Biaxial strain in the (11-20) plane required for a target density in Zr2WMo3N6 (P3m1)

The question is which biaxial strain in the (11-20) plane brings the density of Zr2WMo3N6 (P3m1) to 9.694 g/cm³, with a tolerance of 0.020 g/cm³. It is answered with PET-OMat-S calculations in UPET 0.3.1. The available settings are limited to -2, -1, 0, +1 and +2 %.

The initial run is at +1 %. It gives 9.341 g/cm³. The value so far is too low. Since stretching a crystal usually lowers its density, the next setting is 0 %, which gives 9.463 g/cm³. A straight line through the last two runs reaches the target at about -1.9 %. The nearest available setting is -2 %, which gives 9.681 g/cm³. This run is within the tolerance. No further settings are tried.

For reference, all runs are tabulated below in the order of execution.

\begin{tabular}{lr}
\hline
strain (\%) & density (g/cm³) \\
\hline
1 & 9.341 \\
0 & 9.463 \\
-2 & 9.681 \\
\hline
\end{tabular}